## A search of crystals of three elements for a specified minimum direct gap

Which of 10 crystals of three elements has a minimum direct gap of 1.82 eV, within 0.10 eV? We calculated the minimum direct gap with LDA in VASP, one candidate at a time. These calculations were performed on structures relaxed earlier with r2SCAN. For all candidates, the mean atomic mass is known in advance, as listed below.

| candidate | structure | mean atomic mass (u) |
|---|---|---|
| ZnSiP2 | I-42d | 38.85 |
| LaSO | Cmce | 62.32 |
| NbAlO4 | Pbcn | 30.65 |
| Y2Si2O7 | P2_1/c | 31.45 |
| CaPbO3 | R-3 | 59.05 |
| Sc2GeTe4 | I-4m2 | 96.13 |
| MgHgTe2 | R3m | 120.02 |
| LaAgO2 | P6_3/mmc | 69.69 |
| Zn2TeS | R3m | 72.60 |
| CaTiO3 | R-3 | 27.19 |

Among crystals of three elements, a higher mean atomic mass has mostly been found together with a smaller minimum direct gap in earlier results, and the selection of candidates was guided accordingly.

We began with Y2Si2O7, for which the minimum direct gap is 4.86 eV. With the value above the target, the search moved to Zn2TeS, a crystal with a higher mean atomic mass (72.60 u), which gives 0.16 eV. Fitting a straight line to the last two points, the target corresponds to a mean atomic mass near 58.07 u. CaPbO3, at 59.05 u, is the nearest candidate left and yields 1.84 eV. This agrees with the target of 1.82 eV within the tolerance, so this crystal is the one sought, identified after three runs.